For Pb4TeSeS2 (Cmmm), we look for the strain along [010] under uniaxial stress that brings the transverse strain to −0.072 %, to within 0.010 %, using PBEsol calculations in VASP 6.6.1. Runs can be done only at -2, -1, +1 and +2 %, and at no other settings.

We start at −2 %, which gives 0.142 %. The value so far is too high. Since a crystal that is stretched in one direction usually shrinks across it, the next run uses +1 %, which gives −0.066 %. This result is within tolerance, and the search is done.